The lattice parameter c of BiSbTe3 (R3m) as a function of share of Te replaced by Se: search for the target value

For BiSbTe3 (R3m), the share of Te replaced by Se giving a lattice parameter c of 30.21 Å within 0.09 Å is located with PET-OMat-S+D3(BJ) calculations in UPET. Only 0, 33.3, 66.7 and 100 % are supported as settings for new runs.

The calculation at 66.7 % yields 28.89 Å. The value is too low. To find which way to go, a run at 0 % is made, giving 30.20 Å. This result lies within the tolerance of the target value, so no further runs were made.